The aim is to identify, among 12 crystals that contain hafnium, a crystal whose band gap is 0.520 eV to within 0.100 eV. Candidates are calculated one after another with SCAN using VASP. All calculations start from structures previously relaxed with r2SCAN+D3(BJ). The mean atomic mass, known for all candidates, is given in the table below.

```
candidate	mean atomic mass (u)
ZrHfTi2S8 (P2/m)	52
HfBr4 (P2/c)	100
ZrHfBr8 (P2)	91
ZrHf2TiBr4N4 (Fmm2)	73
ZrHfTi2Te8 (P2/m)	116
ZrHf2TiSe6S2 (Cm)	86
Hf2TeSeS2 (P-1)	105
HfSnTe2Se2 (Pm)	118
HfPt2S6 (P-31m)	85
HfSeS (C2/m)	97
HfTeS (C2/m)	113
HfPtTe4 (P2/m)	147
```

Earlier results for crystals that contain hafnium show that those with a higher mean atomic mass mostly have a smaller band gap. This guides the choice of the next candidate.

For HfSnTe2Se2, the first crystal calculated, the band gap is 0.000 eV.

This result is too low. A crystal with a lower mean atomic mass is therefore next. This is Hf2TeSeS2, with a mean atomic mass of 105 u. It gives 0.549 eV.

This value lies within the tolerance, which identifies the crystal sought. The search stops after two runs.